**Screening films that contain zinc for a wanted electron affinity**

We have 11 films that contain zinc and want the one whose electron affinity is 3.539 eV, within 0.060 eV. Each candidate gets its own PBEsol calculation in CP2K 2026.2, one after another. The starting point is a set of structures relaxed with r2SCAN, a different method from the one behind these results. From earlier calculations we already know the band gap of each candidate, which is listed here:

```
candidate           crystal structure   film  band gap (eV)
InGaZnO4(11-20)                   R3m  6.6 Å            1.5
CaZn2P2(11-20)                  P-3m1  6.0 Å            0.8
MgZn2O3(010)                     Imm2  9.7 Å            1.7
Zn3SeS2(11-20)                   P3m1  3.9 Å            2.7
MgZnO2(11-20)                     R3m  8.1 Å            1.7
Zn4SeS3(11-20)                   P3m1  5.7 Å            2.6
ZnCd2Hg3Te3S3(010)                 Cm  6.5 Å            1.0
ZnSe(10-10)                    P6_3mc  6.9 Å            1.6
Zn3TeSeS(100)                    Imm2  4.0 Å            1.9
MgZn4S5(11-20)                    R3m  3.9 Å            3.1
Zn2CdO3(110)                   I4/mmm  6.7 Å            0.2
```

Earlier results for films that contain zinc show that a larger band gap mostly goes with a smaller electron affinity, and we use that to pick the next candidate.

1. The first candidate is InGaZnO4(11-20), with an electron affinity of 4.835 eV.
2. The result is too high, so a crystal with a larger band gap comes next: MgZn4S5(11-20), with a band gap of 3.1 eV. It gives 3.281 eV.
3. Drawing a straight line through the last two points, the target should sit near a band gap of 2.8 eV. The closest remaining candidate is Zn3SeS2(11-20), at 2.7 eV, which gives 3.325 eV.
4. We're below the target, so we pick Zn4SeS3(11-20), whose band gap of 2.6 eV is smaller. That gives 3.577 eV.

So this is the crystal we were looking for.